Which of these 11 crystals that contain aluminium has a mean nearest-neighbour distance of 1.75 Å, give or take 0.03 Å? We go through them one by one, computing the mean nearest-neighbour distance with PET-OMAD-S+D3(BJ) in UPET 0.3.1. To guide the choice, this is the mean atomic mass of every candidate, already known:

```
candidate   structure  mean atomic mass (u)
AlIn2Sb3       C222_1                   104
AlIn3As2P2       Fmm2                    73
ScAl2BN4        P-42m                    21
Al2In3As5         R3m                    77
Zn3Al2N4         C2/c                    34
ScAlB10N12       Imm2                    15
Al4In3As6N        R3m                    65
YSc2Al3N6        Amm2                    29
AlIn3P4         P-4m2                    62
AlGaIn2N4         R3m                    48
Al2Ga3InN6         Cm                    38
```

Earlier results for crystals that contain aluminium show that a higher mean atomic mass mostly goes with a larger mean nearest-neighbour distance, and we use that to pick the next candidate.

We start with ScAlB10N12, and its mean nearest-neighbour distance comes out as 1.49 Å. The value is too low. The next choice is therefore Zn3Al2N4, which has a higher mean atomic mass of 34 u, and its result is 1.85 Å. A straight line through the last two results puts the target at a mean atomic mass of about 29 u. Among the candidates left, YSc2Al3N6 comes nearest with 29 u, and it gives 2.04 Å. The result for YSc2Al3N6 moved away from the target, against the rule of thumb, so the mean atomic mass isn't the whole story. Still, the search goes on. We're above the target, so we pick ScAl2BN4, whose mean atomic mass of 21 u is lower. That gives 1.76 Å. So the search stops here, since this crystal is the one we were after, found after four runs.